The task was to find the biaxial strain in the (0001) plane that brought the density of AlGa3O6 (R3) to 5.77 g/cm³, within 0.01 g/cm³. Calculations were done with PBEsol in Quantum ESPRESSO 7.5. The available runs covered 0, +1, +2 and +3 % and no other settings.

Starting at +3 %, we obtained 5.62 g/cm³. So far the value had been too low. As stretching a crystal usually lowers its density, the search continued at +1 %, where the result was 5.77 g/cm³. This was within the tolerance, and the search ended after two runs.